Progress on screening crystals that contain tin by longitudinal speed of sound

The task is to pick out, from 10 crystals that contain tin, one with a longitudinal speed of sound of 3.709 km/s within 0.200 km/s. The candidates are calculated singly with MACE-MPA-0 in MACE.

For guidance we have the mean atomic mass of all candidates, as follows:

```json
[
  {"candidate": "GeSnBiSb3Te8", "structure": "Pm", "mean atomic mass (u)": 127.60},
  {"candidate": "Co3Ag3Sn2", "structure": "Pmm2", "mean atomic mass (u)": 92.23},
  {"candidate": "CdCu3SiSnO8", "structure": "R3m", "mean atomic mass (u)": 41.27},
  {"candidate": "Si7SnC8", "structure": "P3m1", "mean atomic mass (u)": 25.71},
  {"candidate": "MgZnCd2Sn4O12", "structure": "R3", "mean atomic mass (u)": 49.07},
  {"candidate": "Zn3CdSiSnO8", "structure": "R3m", "mean atomic mass (u)": 41.67},
  {"candidate": "Ti2GeSnO8", "structure": "Immm", "mean atomic mass (u)": 34.59},
  {"candidate": "Ta3SnSe6", "structure": "P6_3/mcm", "mean atomic mass (u)": 113.54},
  {"candidate": "HfSi2SnO8", "structure": "Pmmm", "mean atomic mass (u)": 40.11},
  {"candidate": "SnP2", "structure": "Pa-3", "mean atomic mass (u)": 60.22}
]
```

Previous calculations on crystals that contain tin show a pattern: where the mean atomic mass is higher, the longitudinal speed of sound is mostly lower. This steers our choice. We began with SnP2, whose longitudinal speed of sound comes out at 4.745 km/s. The value is too high, so we went for Co3Ag3Sn2, which has a higher mean atomic mass of 92.23 u. It gives 3.693 km/s. So this is the crystal we were looking for, and the search ends after two runs.